Problem: at which share of Sn replaced by Zr does the formation energy of Si2GeSn3N8 (Pm) reach −0.6672 eV/atom, within 0.0400 eV/atom? We answer this with calculations using MACE-MPA-0+D3(BJ) in MACE 0.3.16. The allowed settings are 0, 33.3, 66.7 and 100 %, and no others.

At 66.7 %, the calculation gives −0.7863 eV/atom. This is too low. One run alone does not tell us which way to go, so we try 0 %. It gives −0.3397 eV/atom. A linear estimate from the last two runs gives about 49 %. The nearest setting we can use is 33.3 %. There the value is −0.5645 eV/atom. No available setting meets the tolerance. The target −0.6672 eV/atom falls between the results for 33.3 % and 66.7 %, which are neighbours. We report 33.3 % as the closest, giving −0.5645 eV/atom. Linear interpolation puts the target near 49 %.